The question is which biaxial strain in the (0001) plane brings the mean nearest-neighbour distance of ZnPbSe2 (R-3m) to 2.7390 Å, within 0.0020 Å. Calculations with PBEsol in the unnamed code answer it. The available settings are limited to -3.6, -2.4, -1.2 and 0 %.

The search begins at 0 %, with a result of 2.7667 Å. The last result was too high. Given that stretching a crystal usually moves its atoms apart, -1.2 % is chosen next. It yields 2.7531 Å. From a straight line through the two latest results, the target is expected near -2.4 %. At -2.4 %, the nearest setting available, the result is 2.7399 Å. The target is 2.7390 Å, and this result is within tolerance. The search ends after three runs.

The table gives every run in chronological order.

```
strain (%)  mean nearest-neighbour distance (Å)
0                                        2.7667
-1.2                                     2.7531
-2.4                                     2.7399
```